The task is to pick out, from 13 crystals that contain zinc, a crystal whose bulk modulus is 60.0 GPa within 3.0 GPa. Each candidate is calculated in turn with rev-vdW-DF2, using CP2K.

Earlier calculations give the volume per atom for every candidate, as follows:

| candidate | volume per atom (Å³) |
|---|---|
| LuZn (CsCl type) | 20.75 |
| ZrZn (CsCl type) | 18.37 |
| Mg2ZnAg (Heusler) | 18.24 |
| Hf2ZnPd (Heusler) | 18.11 |
| ZnSnS2 (R3m) | 25.31 |
| Zr2ZnPd (Heusler) | 18.70 |
| ScZn (CsCl type) | 18.51 |
| ZnTe (zinc blende) | 29.53 |
| ZnSe (zinc blende) | 23.53 |
| ZnCd3Te4 (P3m1) | 34.48 |
| Sc2ZnPd (Heusler) | 18.14 |
| Zn3CdS4 (P-43m) | 21.41 |
| LaZn (CsCl type) | 26.60 |

The choice was guided by earlier results for crystals that contain zinc, where those with a larger volume per atom mostly had a lower bulk modulus. The first candidate was Zn3CdS4, with a bulk modulus of 67.0 GPa. That is too high, so the next candidate has a larger volume per atom: ZnSe, with 23.53 Å³. It gave 58.9 GPa. Since that is close enough to 60.0 GPa, this crystal is the one the search was meant to find, and the search ends after two runs.